The minimum direct gap is to be calculated with PBE in Quantum ESPRESSO 7.5, one crystal at a time, until one of 13 crystals that contain magnesium is found with a value of 1.98 eV, within 0.05 eV.

Known values of the mean atomic mass for the candidates are as follows.

| candidate | structure | mean atomic mass (u) |
|---|---|---|
| Mg3PbF8 | Pm-3m | 36 |
| LiMgAs | half-Heusler | 35 |
| K2MgZrO4 | F-43m | 32 |
| Mg2Zn3Cd2Te7 | R3m | 97 |
| Mg2GeSn2O8 | C2/m | 37 |
| Mg2Zn2Te3Se | Pmm2 | 80 |
| MgZnO2 | P-6m2 | 30 |
| MgNb2O6 | Cmmm | 34 |
| MgZn3O4 | P3m1 | 36 |
| La2MgTiO6 | P4/mmm | 45 |
| MgSb2O6 | P4_2/mnm | 40 |
| MgGe2PbN4 | Cm | 54 |
| Mg2Cd3SeS4 | R3m | 59 |

The choice of candidates is guided by a trend seen in earlier results for crystals that contain magnesium: where the mean atomic mass is higher, the minimum direct gap is mostly smaller. The first candidate is MgSb2O6, with a minimum direct gap of 1.00 eV. The value is too low. We move to a lower mean atomic mass and take MgZnO2 (30 u), which gives 1.94 eV. The deviation is within the tolerance. The crystal sought has therefore been found after two runs.